This brief searches 10 crystals that contain carbon for one whose density of states near the Fermi level is 0.223 states/eV per atom, to within 0.020 states/eV per atom. Each candidate is calculated in turn with LDA, using Quantum ESPRESSO 7.5. Structural relaxation was done beforehand, with rev-vdW-DF2.

Already available for all candidates is the mean atomic mass, shown in the table.

```
candidate    structure  mean atomic mass (u)
Si2GeC2            R3m                 30.56
Si3Ge2PbC2        P3m1                 57.59
SiC          NiAs type                 20.05
GePb4C3           P3m1                117.18
Ti2Si3C5           R3m                 24.00
GeSn2C           P-6m2                 80.52
Ta2Si3Sn2C3        R3m                 71.96
SiC               R-3m                 20.05
MgTl2C2          P-3m1                 91.42
Si3GeSn2C4         R3m                 44.23
```

For crystals that contain carbon, earlier results suggest that the mean atomic mass and the density of states near the Fermi level tend to rise together. Candidates with a higher mean atomic mass are therefore expected to have a higher density of states near the Fermi level.

1. We start with SiC (R-3m), which gives 0.139 states/eV per atom.
2. Too low. A higher mean atomic mass should help, so Si2GeC2 (30.56 u) comes next and yields 0.228 states/eV per atom.

This crystal is the one that was looked for, and the search ends here.